For HfS2 (single layer) I look for the strain along a shortest lattice vector under uniaxial stress at which the mean nearest-neighbour distance comes to 2.5336 Å, within 0.0005 Å, using PBEsol calculations in Quantum ESPRESSO. Runs are possible at 0, +1, +2 and +4 %, and at no other settings.

At +4 % I obtain 2.5258 Å. My first run used a setting at one end of the range, and the value came out too low. That leaves settings on one side only, so I try +2 % next, which gives 2.5310 Å. If the value changed linearly, the target would be reached at about +1.0 %. The closest available setting is +1 %. It gives 2.5334 Å. The result lies within the tolerance of the target, so I am done after three runs.